# Dependence of the volume per atom of HfAg5Sn2 (Pmm2) on biaxial strain in the (100) plane

For HfAg5Sn2 (Pmm2), we seek the biaxial strain in the (100) plane at which the volume per atom comes to 18.92 Å³ within 0.03 Å³, using PBEsol calculations in VASP 6.6.1. Calculations are available only at -1, 0, +1 and +2 %, so the answer must be chosen from these settings.

Starting at 0 % gives 18.69 Å³. It is known that stretching a crystal usually gives it more volume. The present value is too low, so the search moves to +1 % and obtains 18.90 Å³. The target of 18.92 Å³ is thereby reached within the tolerance, after two runs in total.